The question was which of 12 crystals that contain magnesium comes to a c-axis lattice thermal conductivity at 300 K of 13 W/(m K), within 1 W/(m K). I calculated the c-axis lattice thermal conductivity at 300 K one candidate at a time with r2SCAN in VASP.

The table below lists the mean atomic mass of each candidate, which was already known.

| candidate | structure | mean atomic mass (u) |
|---|---|---|
| MgIn2Se4 | I-42m | 81.40 |
| CsMgSb | P4/nmm | 92.99 |
| MgSe | P4_2/mnm | 51.64 |
| MgZn2O3 | P-3m1 | 33.84 |
| MgTiO3 | R3c | 24.03 |
| CaMg2AsP | P3m1 | 38.92 |
| Ca2MgSe3 | P-3m1 | 56.90 |
| MgZn2O3 | P3m1 | 33.84 |
| MgCN2 | R-3m | 16.08 |
| CsMg4P3 | P4/mmm | 40.38 |
| Ca2MgTe3 | P-3m1 | 81.21 |
| SrMg2AsP | P3m1 | 48.43 |

Among crystals that contain magnesium, a higher mean atomic mass has mostly gone with a lower c-axis lattice thermal conductivity at 300 K in earlier results, which helped decide which candidate to try.

For Ca2MgSe3, the first one I calculated, the result was 7 W/(m K). This was too low, which called for a lower mean atomic mass. I chose CaMg2AsP at 38.92 u, and the result was 5 W/(m K). Contrary to the rule of thumb, CaMg2AsP took the value further from the target, which shows that the mean atomic mass does not decide everything. The search went on nonetheless. Being too low, the result pointed to a crystal with a lower mean atomic mass. That was MgCN2, at 16.08 u, with a result of 31 W/(m K). To bring the value down, the next candidate needed a higher mean atomic mass, so I took MgZn2O3 (P-3m1) (33.84 u), which gave 8 W/(m K). That is too low, so next I took a crystal with a lower mean atomic mass: MgTiO3, whose mean atomic mass is 24.03 u. It gave 13 W/(m K). This is therefore the crystal the search was meant to find, reached after five runs.